Among 10 crystals that contain hafnium we look for a crystal whose minimum direct gap is 0.37 eV to within 0.09 eV. Each candidate is calculated separately with PBE+D3(BJ), using VASP 6.6.1.

The table below gives the formation energy of every candidate, taken from earlier calculations.

| candidate | structure | formation energy (eV/atom) |
|---|---|---|
| HfSn3Se4S4 | Pm | −0.6779 |
| ZrHfSi2O8 | C2/m | −2.9621 |
| ZrHf3N4Cl4 | Cm | −1.9810 |
| ZrHfSnS6 | P3m1 | −1.2953 |
| Hf3Se2S4 | P-1 | −1.5755 |
| ZrHfO4 | P-3m1 | −3.2992 |
| Hf2PtSnS8 | P2/m | −1.1001 |
| ZrHfSe3S3 | Pm | −1.2054 |
| HfSiGe2O8 | Pmm2 | −2.1513 |
| HfGeSn3Se5S5 | P3m1 | −0.5875 |

For crystals that contain hafnium, earlier results suggest that a higher formation energy usually comes with a smaller minimum direct gap, so the choice follows that trend. For HfSiGe2O8, chosen first, the result is 2.68 eV. A candidate with a higher formation energy should bring the value down. The next one is HfGeSn3Se5S5, whose formation energy is −0.5875 eV/atom, and it gives 0.41 eV. This matches the target of 0.37 eV within the tolerance. The crystal sought has been found.